Which of these 10 crystals of four elements has a formation energy of −0.50 eV/atom, within 0.10 eV/atom? We calculate the formation energy one candidate at a time, using PBE in VASP 6.6.1.

The candidates and their mean nearest-neighbour distance, as found in earlier calculations, are as follows.

```
candidate   structure  mean nearest-neighbour distance (Å)
HfWSiGe          Pmmm                               2.6626
Sr2TiSnO6        Pmm2                               2.1089
Ge2Sn2Te3S         Cm                               2.8240
Ti2ZnNiO6          R3                               1.9176
Y2VInO7            Cm                               1.9289
Y3Sc2InN6          Cm                               2.3128
La2ScAl3O9       Cmmm                               2.0161
Ba3Zr2TaO9     P4/mmm                               2.2567
RbAgGeF6         P3m1                               2.0279
Al2GaAsP2        Imm2                               2.3988
```

Earlier results on crystals of four elements are used here. In that group, the formation energy is mostly higher where the mean nearest-neighbour distance is larger.

Start: Sr2TiSnO6, with a formation energy of −2.66 eV/atom. The value falls short. A crystal with a larger mean nearest-neighbour distance should help. Ge2Sn2Te3S, at 2.8240 Å, gives −0.21 eV/atom. By a straight line through the last two results, the target lies near 2.7394 Å in mean nearest-neighbour distance. HfWSiGe is closest at 2.6626 Å. It gives −0.06 eV/atom. The result for HfWSiGe moved away from the target, against the rule of thumb. The mean nearest-neighbour distance does not decide alone. The search continues. Since the value was above the target, we chose a crystal with a smaller mean nearest-neighbour distance. The choice was Al2GaAsP2, at 2.3988 Å, which gave −0.52 eV/atom. This is the crystal that was looked for. The search ends after four runs.